Crystals of two elements and the search for a wanted density

Among 14 crystals of two elements, we seek a density of 8.3 g/cm³, allowing a deviation of 0.2 g/cm³. Calculations with PBE+D3(BJ) in VASP proceed one candidate at a time.

The table below gives the known mean atomic mass of each candidate.

```
candidate,structure,mean atomic mass (u)
Sn3N4,P6_3/m,58.9
MoSe2,P2_1/m,84.6
HfSe2,P2_1/c,112.1
WO2,R3m,71.9
CuTe,Pmmn,95.6
Au3F8,P2_1/c,67.5
PbS2,P4_2/nmc,90.4
SiC,zinc blende,20.0
ZnO,zinc blende,40.7
PtS2,P6_3mc,86.4
AuSe,wurtzite,138.0
ZrS2,Pa-3,51.8
SeCl4,P2_12_12_1,44.2
AgSn,P4/mmm,113.3
```

Within crystals of two elements, a crystal with a higher mean atomic mass mostly also has a higher density, according to earlier results. The choice of the next candidate rests on this.

The search starts with PtS2. Its density is 7.7 g/cm³. Too low a value calls for a higher mean atomic mass. With 95.6 u, CuTe fits, and its calculation yields 7.5 g/cm³. The rule of thumb fails for CuTe, whose result lies further from the target. The mean atomic mass therefore does not determine everything, and we carry on. We are below the target and move to AgSn, whose mean atomic mass of 113.3 u is higher. This gives 8.9 g/cm³. A linear estimate from the last two results places the target near a mean atomic mass of 105.7 u. We take HfSe2, the closest of those left at 112.1 u, and obtain 8.4 g/cm³. This is the crystal the search looks for, and the search ends after four runs.